Which of the crystals of three elements reaches a wanted quasiparticle mass enhancement

The question is which of 11 crystals of three elements reaches a quasiparticle mass enhancement of 1.224, within 0.050. I compute the candidates one by one with PBEsol+DMFT in w2dynamics. Before these calculations, the structures were relaxed with r2SCAN. The calculations assume a paramagnet at 600 K. From earlier calculations, I already have the maximum lasting d-shell moment for every candidate:

| candidate | structure | max. lasting moment of a d shell (μB) |
|---|---|---|
| NbAl5Rh4 | P4/mmm | 0.076 |
| VGe3S8 | Immm | 0.566 |
| NiIrSn4 | P4/mmm | 0.033 |
| CoNiPt2 | P4/mmm | 1.595 |
| V2GaC | R-3m | 0.160 |
| ZrTiSi | P4/nmm | 0.281 |
| SrRhGe3 | I4mm | 0.035 |
| V6CoRh | Pm-3 | 0.176 |
| TiAl2W5 | P-4m2 | 0.101 |
| HfVCo2 | P4/mmm | 1.127 |
| Al2CoIr | Heusler | 0.246 |

Among crystals of three elements, those with a larger maximum lasting d-shell moment have mostly shown a larger quasiparticle mass enhancement in earlier results. I relied on this when selecting candidates.

The first candidate is TiAl2W5, with a quasiparticle mass enhancement of 1.035.

To bring the value up, I pick ZrTiSi, with a larger maximum lasting d-shell moment (0.281 μB), and get 1.241.

It matches the target of 1.224, so the search ends with this crystal.